### Ga4Sb3As (Cm): finding the pressure that gives the wanted mean nearest-neighbour distance

The question here is which pressure gives Ga4Sb3As (Cm) a mean nearest-neighbour distance of 2.550 Å, within 0.001 Å. I calculated it with r2SCAN in VASP 6.6.1. Runs are possible at 0, 0.5, 1, 1.5 and 2 GPa and at no other settings.

The first run, at 0 GPa, gives 2.557 Å. The result so far is too high. Since pressure usually brings the atoms closer together, I moved to 1 GPa, which gives 2.543 Å. A straight line through the last two runs reaches the target at about 0.50 GPa. The nearest setting available is 0.5 GPa, which gives 2.550 Å. This lies within the tolerance, which ends the search after three runs.